### Search over pressure for a target change in volume per atom in HgTe (P3_121)

At which pressure does the change in volume per atom of HgTe (P3_121) come to -2.5 %, within 0.4 %? The question was answered with PW91 calculations carried out in SIESTA. Runs are available at 1, 2, 3 and 4 GPa and at no other settings, which means the setting in question can only be one of these.

A first calculation at 2 GPa yields -4.6 %.

As the result is too low and the direction of change is not yet known, the next run is placed at 1 GPa, which yields -2.6 %. This satisfies the tolerance, and the search is complete.